## Screening crystals of three elements for a target elastic constant C11

The task is to find, among 8 crystals of three elements, a crystal whose elastic constant C11 is 130.1 GPa within 10.0 GPa. We use r2SCAN in VASP 6.6.1 and calculate one candidate after the other.

For each candidate, the mean nearest-neighbour distance is known from earlier calculations, as shown in the table.

| candidate | structure | mean nearest-neighbour distance (Å) |
|---|---|---|
| ZrTaSi2 | P4/mmm | 2.62 |
| YIn3N4 | Pm-3m | 2.37 |
| Mg2SiO4 | spinel | 1.78 |
| GaAgSe2 | P-4m2 | 2.49 |
| Sn2SeO3 | R-3m | 2.20 |
| Cd2TeSe | I-42d | 2.71 |
| B2PN | P3m1 | 1.70 |
| Al2GaAs3 | I-4m2 | 2.46 |

To choose the next candidate, we use a trend seen in earlier results for crystals of three elements: those with a larger mean nearest-neighbour distance mostly have a lower elastic constant C11.

Our first run is for YIn3N4, which gives 292.0 GPa.

We need a lower result, which points to a larger mean nearest-neighbour distance. Cd2TeSe, with 2.71 Å, gives 57.3 GPa.

Fitting a straight line through the last two results, the target lies near a mean nearest-neighbour distance of 2.60 Å. So we try ZrTaSi2, with a mean nearest-neighbour distance of 2.62 Å, and obtain 218.9 GPa.

This is where the search stops without a match. Going by the results so far and the rule we used to pick candidates, the crystal we want should have a mean nearest-neighbour distance between 2.62 Å and 2.71 Å. None of the untried candidates falls in that window. The closest we got was Cd2TeSe, with 57.3 GPa.